**Target lattice parameter a of CsPbBr3 (cubic perovskite): scan over share of Br replaced by Cl**

The task was to find the share of Br replaced by Cl at which the lattice parameter a of CsPbBr3 (cubic perovskite) reached 5.69 Å, within 0.01 Å. This was answered with calculations using PET-MAD-S 1.6+D3(BJ) in UPET. The available settings were 0, 16.7, 83.3 and 100 %, and no runs were made at other values.

We started at 0 %, which gave 5.90 Å. The first result, obtained at the end of the available range, was too high. Only one direction was left to search, and 16.7 % was tried next. It gave 5.86 Å.

A linear estimate from the last two runs put the target at about 88 %, so we ran at 83.3 %, the closest setting available. It gave 5.69 Å. This met the requirement, and no further runs were made.

Each run described above appears in the table that follows, in the order in which it was carried out.

<table>
<tr><th>share replaced (%)</th><th>a (Å)</th></tr>
<tr><td>0</td><td>5.90</td></tr>
<tr><td>16.7</td><td>5.86</td></tr>
<tr><td>83.3</td><td>5.69</td></tr>
</table>